Finding a wanted transverse speed of sound among crystals that contain cadmium

The task is to identify, from 11 crystals that contain cadmium, a crystal whose transverse speed of sound equals 1.69 km/s within 0.03 km/s. I proceed candidate by candidate, calculating the transverse speed of sound with Stillinger-Weber in LAMMPS 22 Jul 2025.

To guide the search, I use the mean atomic mass, which is known for all candidates and given below.

<table>
<tr><th>candidate</th><th>structure</th><th>mean atomic mass (u)</th></tr>
<tr><td>Zn4Cd6TeSe3S6</td><td>P1</td><td>74.6</td></tr>
<tr><td>Zn3Cd2HgTe3Se3</td><td>P31m</td><td>103.4</td></tr>
<tr><td>Cd3HgTeS3</td><td>Cm</td><td>95.2</td></tr>
<tr><td>ZnCd3HgSe5</td><td>Cc</td><td>99.8</td></tr>
<tr><td>Zn3CdTeSe2S</td><td>Pmm2</td><td>78.3</td></tr>
<tr><td>ZnCd3Te3S</td><td>Amm2</td><td>102.2</td></tr>
<tr><td>Cd6Te5Se</td><td>Cm</td><td>116.0</td></tr>
<tr><td>ZnCd3TeSe2S</td><td>Cm</td><td>90.0</td></tr>
<tr><td>Cd3Hg3Te3Se2S</td><td>Cm</td><td>126.0</td></tr>
<tr><td>ZnCd2HgTe4</td><td>P-4m2</td><td>125.1</td></tr>
<tr><td>CdHg5S6</td><td>P31m</td><td>109.0</td></tr>
</table>

In earlier results for crystals that contain cadmium, the mean atomic mass and the transverse speed of sound have mostly moved in opposite directions, a higher mean atomic mass going with a lower transverse speed of sound. I follow this trend in picking the next candidate.

A first calculation, for Cd6Te5Se, gives 1.91 km/s. Since the value exceeds the target, the next candidate should have a higher mean atomic mass. I chose Cd3Hg3Te3Se2S (126.0 u) and obtained 1.70 km/s. This is the crystal I was looking for, so the search ends here, after two runs.